## Which share of Al replaced by Ga gives Al5InAs5P (Cm) the wanted band gap

At which share of Al replaced by Ga does Al5InAs5P (Cm) have a band gap of 0.387 eV, within 0.050 eV? The calculations below, done with PBEsol in Quantum ESPRESSO 7.5, answer this. We can only run the calculations at 0, 40, 60, 80 and 100 %.

I started at 40 %, which gives 0.955 eV. That is too high, and one run does not show which way to go, so the second run is at 60 %. It gives 0.622 eV. From a straight line through the last two points, the target falls at about 74 %. At 80 %, the nearest setting, the result is 0.509 eV. Since the last step helped but not enough, the next setting is 100 %, which gives 0.377 eV. That is within the tolerance of the target, so the search ends here.